The question considered here is which biaxial strain in the (100) plane brings the density of NiPdSiGe (P4mm) to 8.210 g/cm³, to within 0.003 g/cm³. It is answered by calculations in VASP with PBEsol. Runs were possible at -1.6, -0.8, 0, +0.8 and +1.6 % only, and the discussion below is confined to these settings.

A first run is made at -0.8 %, yielding 8.227 g/cm³. At +0.8 %, the calculation gives 8.204 g/cm³. This setting was selected because the preceding value was too high and because stretching a crystal usually lowers its density. The results at -0.8 % and +0.8 % lie on either side of the target. Accordingly, 0 % is calculated next, giving 8.211 g/cm³. As this value is within the tolerance of the target, the search is concluded, having required three runs in total.

The runs described above are collected in the table below, in the order in which they were carried out.

```
strain (%)  density (g/cm³)
-0.8                  8.227
0.8                   8.204
0                     8.211
```